Finding the biaxial strain in the (0001) plane that gives HfWN2 (P-6m2) a target density of states near the Fermi level

Problem: find the biaxial strain in the (0001) plane for which the density of states near the Fermi level of HfWN2 (P-6m2) is 0.297 states/eV per atom, within 0.010 states/eV per atom. Method: calculations with PW91, carried out in GPAW. Before these calculations, the structures had been relaxed with PBE. Calculations can only be carried out at the following settings: -2.4, -1.2, 0, +1.2 and +2.4 %.

Starting at −2.4 %, we obtain 0.197 states/eV per atom. Next comes −1.2 %, which gives 0.230 states/eV per atom. It is chosen because the first run, made at the extreme setting, gave a value that was too low, so only settings on the opposite side are left to try. A straight line through the last two runs reaches the target at about +1.2 %. The nearest available setting is +1.2 %, which gives 0.352 states/eV per atom. A linear estimate based on the last two runs gives about +0.1 %. Running at the nearest setting, 0 %, yields 0.292 states/eV per atom. This is within the tolerance of the target, so the search ends here.